## Searching crystals that contain aluminium for a target effective hole mass

The question is which of 9 crystals that contain aluminium comes within 0.02 mₑ of an effective hole mass of 0.45 mₑ. Calculations with r2SCAN+D3(BJ) in VASP check one candidate at a time.

Earlier calculations supply the band gaps listed here for all candidates.

```
candidate          band gap (eV)
AlGePS (P3m1)               1.12
Al2Ga4Se3S3 (Cm)            1.74
Al4PN3 (P-6m2)              1.60
Al4Sb2AsP (P-42m)           0.98
AlSnPS (P3m1)               1.05
AlGaO3 (R3m)                2.71
Al2TeSe (P3m1)              1.33
AlSiPS (P3m1)               1.24
Al8Se7S (Pm)                1.51
```

For crystals that contain aluminium, earlier results link a larger band gap to a larger effective hole mass in most cases. The search uses this to pick candidates. The first calculation treats Al4PN3 and yields 1.68 mₑ. That is too high, so the next candidate has a smaller band gap: Al4Sb2AsP, at 0.98 eV. It gives 0.25 mₑ. A linear estimate points to a band gap of roughly 1.07 eV. The closest remaining candidate is AlSnPS, with 1.05 eV. It yields 0.42 mₑ. The result falls short of the target. We move to a larger band gap and pick AlGePS (1.12 eV), which gives 0.45 mₑ. That is within the tolerance, so this crystal is the one sought. The search stops here.